Which of 11 crystals of space group P3m1 comes to a minimum optical phonon frequency of 53 cm⁻¹, within 1 cm⁻¹, is found by calculating the candidates one after another with PET-OMAD-S in UPET. The following table shows the mean atomic mass of each candidate, a property available before the search begins.

```
candidate   mean atomic mass (u)
Zn3BeSeS3                   47.5
Zn2SeS                      60.4
HfNb3Si2C6                  48.8
In2AsP                      83.9
HfMoCO                      75.6
Ga6Sb2AsP3                  69.1
Zn4Te3Se                    90.4
Ga3InB2As6                  66.3
In4B2Sb3P3                  78.3
AlGa5Sb6                    92.2
ScAl2GaN4                   28.1
```

Earlier results for crystals of space group P3m1 show that those with a higher mean atomic mass mostly have a lower minimum optical phonon frequency. This trend guides the choice among the candidates. For HfNb3Si2C6, tried first, the minimum optical phonon frequency is 36 cm⁻¹. This is too low, so the next candidate should have a lower mean atomic mass: ScAl2GaN4, with 28.1 u. It gives 54 cm⁻¹. The target of 53 cm⁻¹ has now been reached closely enough, and this crystal ends the search after two runs.